At what biaxial strain in the (110) plane does the volume per atom of AlGaCdS4 (I-4) reach 23.013 Å³, to within 0.040 Å³? We answer this with calculations using MACE-MPA-0 in MACE. Only the settings -3, -2, -1 and 0 % are open to calculation, so the search proceeds over this list alone.

A first calculation at -2 % yields 22.745 Å³. At this stage the value is too low. It is known that stretching a crystal usually gives it more volume, and so the setting 0 % should bring the value closer to the target. The run gives 23.343 Å³. Drawing a straight line through the last two results, we expect the target near -1.1 %. We therefore run at -1 %, the closest setting available, and obtain 23.039 Å³. Since this is close enough to the target of 23.013 Å³, no further runs are needed.